### Screening crystals that contain palladium for a target density

Calculations with PBE in the unnamed plane-wave code are carried out on 12 crystals that contain palladium, one at a time, to find one with a density of 6.18 g/cm³, within 0.40 g/cm³.

The following table lists the candidates and their known mean atomic mass.

| candidate | mean atomic mass (u) |
|---|---|
| Zr3PdSe4 (P-6m2) | 87.0 |
| ZnPd4F3 (Cmmm) | 68.5 |
| Pd3PtSe8 (P-3m1) | 95.5 |
| Au2Pd (cubic Laves) | 166.8 |
| Mg3Al3Pd2 (Pm-3m) | 45.8 |
| PdBr (P2_13) | 93.2 |
| TlPdIr (P-62m) | 167.7 |
| Pd2PtS6 (P-31m) | 66.7 |
| BePdP3 (P4mm) | 41.7 |
| Na2Pd (antifluorite) | 50.8 |
| Nb2PdSe5 (P31m) | 85.9 |
| PdRu4 (P4/mmm) | 102.1 |

For crystals that contain palladium, previous results indicate that the density is mostly higher where the mean atomic mass is higher. The next candidate is chosen on this basis.

Pd3PtSe8 is taken as the first candidate. The calculated density is 7.59 g/cm³. The value lies above the target. The search therefore moves to Nb2PdSe5, whose mean atomic mass of 85.9 u is lower, and obtains 3.93 g/cm³. The straight line through the two latest results reaches the target at a mean atomic mass near 91.8 u. PdBr, whose mean atomic mass of 93.2 u is the closest among those left, gives 6.04 g/cm³. This crystal is therefore the one sought, and the search ends after three runs.